Task: find the thickness of a film with (001) faces at which the mean nearest-neighbour distance of PbCO3 (Pnma) reaches 1.534 Å, within 0.001 Å. Calculations with PET-MAD-S 1.6 in UPET answer this. At 4.3, 8.6, 12.8 and 17.1 Å a run is possible, and at no other setting.

Starting at 17.1 Å yields 1.538 Å. Already at an end of the range, the first run gave a value that is too high. That leaves settings on one side only. Next is 12.8 Å, which gives 1.535 Å. Close enough to 1.534 Å. The search stops after two runs.